Calculations with PBEsol in GPAW serve to find the share of Na replaced by Li that brings the lattice parameter a of NaCl (rock salt) to 5.383 Å, to within 0.030 Å. Calculations are available only at 0, 25, 50, 75 and 100 %, so the answer must be chosen from these settings.

The first run, at 0 %, gives 5.589 Å. A value above the target at the extreme first setting leaves only the settings on one side. Of these, 25 % comes next and yields 5.485 Å. A linear estimate from the last two results puts the target at about 50 %, so the run is made at 50 %, the closest setting available, and gives 5.368 Å. This meets the target of 5.383 Å within the tolerance, and no further runs are needed.